Adjustment of strain along [100] under uniaxial stress toward a set volume per atom for TaWO4 (P-42_1m)

This search sought the strain along [100] under uniaxial stress giving TaWO4 (P-42_1m) a volume per atom of 11.460 Å³, within 0.006 Å³. All runs used PBEsol with VASP. Runs were possible only at -3, -1.5, 0, +1.5 and +3 %.

The search started at 0 %, which gave 11.412 Å³. The last value came out too low. As stretching a crystal usually gives it more volume, the appropriate side was clear, and +1.5 % produced 11.437 Å³.

A straight line through the last two runs reached the target at about +2.9 %. The nearest available setting, +3 %, gave 11.459 Å³. This was within the tolerance, and the search for 11.460 Å³ ended after three runs.

All runs described above are listed below in the order in which they were made.

| strain (%) | volume per atom (Å³) |
|---|---|
| 0 | 11.412 |
| 1.5 | 11.437 |
| 3 | 11.459 |